To find the biaxial strain in the (001) plane that brings the minimum direct gap of ScGa3O6 (Cm) to 2.650 eV (tolerance 0.010 eV), we ran a series of PBEsol calculations in VASP. Only the settings 0, +1, +2 and +3 % are accessible in the present set of runs.

The first run, at 0 %, gives 2.797 eV. +2 % was tried next, because the first run, made at the end of the range of settings, gave a value that was too high and left candidates on one side only. It gave 2.656 eV. The result agrees with the target of 2.650 eV within the tolerance, so the search stopped here.